## The in-plane stress of AlIn2SbAs2 (Imm2) as a function of biaxial strain in the (010) plane

Using PBEsol in Quantum ESPRESSO, we search for the biaxial strain in the (010) plane at which AlIn2SbAs2 (Imm2) has an in-plane stress of -1.827 GPa, to within 0.300 GPa. Calculations are available only at -2.4, -1.2, +1.2 and +2.4 %.

The calculation at -2.4 %, the starting point, gives -2.608 GPa. It is known that more stretching needs more tensile stress. As the result was too low, the search moved to +1.2 % and obtained 1.263 GPa. A straight line through the two most recent points meets the target near -1.7 %. The run at -1.2 %, the nearest possible setting, yields -1.294 GPa. The target of -1.827 GPa lies between the results for -2.4 % and -1.2 %, which are neighbouring settings, but neither is within the tolerance. The closer one is -1.2 %, with -1.294 GPa. Linear interpolation between the two reaches the target at about -1.7 %.

The runs described above are listed below in the order in which they were made.

\begin{tabular}{lr}
\hline
strain (\%) & in-plane stress (GPa) \\
\hline
-2.4 & -2.608 \\
1.2 & 1.263 \\
-1.2 & -1.294 \\
\hline
\end{tabular}